### Screening crystals of two elements for a target minimum direct gap

Aim: find which of 11 crystals of two elements has a minimum direct gap of 1.235 eV, within 0.100 eV. The minimum direct gap is calculated with r2SCAN in the unnamed plane-wave code, one candidate at a time. Before these calculations, the structures had been relaxed with rVV10.

The candidates, with their known mean atomic mass:

| candidate | mean atomic mass (u) |
|---|---|
| SnO (P4/nmm) | 67 |
| SnO (wurtzite) | 67 |
| SnO (Cmce) | 67 |
| MoO3 (P2_1/m) | 36 |
| ScCl3 (R-3) | 38 |
| GeSe (Pnma) | 76 |
| MoO3 (Pnma) | 36 |
| CrCl3 (R-3) | 40 |
| GeTe (rock salt) | 100 |
| SiC (zinc blende) | 20 |
| GeS (Pnma) | 52 |

Guide for the search: in earlier results for crystals of two elements, the minimum direct gap is mostly smaller where the mean atomic mass is higher.

First candidate: SnO (P4/nmm). Its minimum direct gap comes out at 2.346 eV. Above the target. Next candidate: GeSe, with a higher mean atomic mass of 76 u. Result: 1.212 eV. It meets the target of 1.235 eV within the tolerance. The search stops after two runs.